# Setting the maximum zone-centre phonon frequency without LO shift of Al2AsP (P-4m2) by varying the strain along [110] under uniaxial stress

Calculations with PBEsol in VASP are used to find the strain along [110] under uniaxial stress at which the maximum zone-centre phonon frequency without LO shift of Al2AsP (P-4m2) equals 433.4 cm⁻¹ within 0.6 cm⁻¹. Only the settings -1, 0, +1 and +2 % are available for calculation, and no values in between can be run.

Starting at 0 %, the result is 437.1 cm⁻¹. That lies above the target. To find the direction, a second run is made at +1 %, and it gives 434.5 cm⁻¹. The step helped but fell short. Further on, at +2 %, the result is 431.7 cm⁻¹. The search ends without a match. The target of 433.4 cm⁻¹ lies between the results for +1 % and +2 %, which are adjacent settings, yet both miss the tolerance. Of the two, +1 % comes closest with 434.5 cm⁻¹. Linear interpolation puts the target near +1.4 %.